The pressure at which KMgF3 (cubic perovskite) reaches a target minimum direct gap

Calculations with r2SCAN in Quantum ESPRESSO locate the pressure at which the minimum direct gap of KMgF3 (cubic perovskite) comes to 8.879 eV, accepting a deviation of 0.040 eV. We use crystal structures that were previously relaxed with PBEsol. We compute this quantity only at 0, 3, 6 and 9 GPa.

Starting at 0 GPa, we obtain a value of 8.583 eV. The search starts at one end of the range, where the value turns out too low. The remaining settings all lie on one side, and the run with 6 GPa returns 9.146 eV. A linear estimate from the last two runs puts the target near 3.2 GPa, so we run at 3 GPa, the closest available setting, and obtain 8.881 eV. This result lies within the tolerance, and the search ends.